Question: at which share of Mo replaced by Fe does the lattice parameter a of Mo (bcc) reach 2.97 Å, within 0.02 Å? I answer it with PBEsol calculations in VASP 6.6.1. The settings available to me are 0, 25, 50, 75 and 100 %, and no others.

First run at 100 %: 2.79 Å.

Result of the first run too low, and that run used the extreme setting at its end of the range. So I can only move one way. 75 % gives 2.87 Å.

Taking the last two points as a straight line puts the target at roughly 44 %, so I go to 50 %, the nearest setting. It gives 2.97 Å.

Close enough to 2.97 Å. I stop the search after three runs.